Which of 8 crystals of space group Pmmm that contain silicon has a Debye temperature of 337.3 K, within 10.0 K? The Debye temperature is calculated with MACE-MPA-0 in MACE 0.3.16, one candidate at a time.

Known in advance is the mean atomic mass of each candidate, as listed here:

\begin{tabular}{lr}
\hline
candidate & mean atomic mass (u) \\
\hline
ZrTaSi2 & 82 \\
ZrTiSi2 & 49 \\
Hf4TiSiGeSnO16 & 52 \\
HfSi2SnO8 & 40 \\
ZrHfSiSnO8 & 45 \\
HfTaSi2 & 104 \\
SiGe2SnO8 & 35 \\
HfSiGeSnO8 & 44 \\
\hline
\end{tabular}

Among crystals of space group Pmmm that contain silicon, earlier results show that a higher mean atomic mass mostly goes with a lower Debye temperature. We use this to choose the next candidate.

First, ZrTiSi2 is calculated, giving 377.1 K. The result is too high, so the search moves to a higher mean atomic mass. For ZrTaSi2, with 82 u, the value is 338.3 K. At 338.3 K, ZrTaSi2 meets the target, and the search ends after two runs.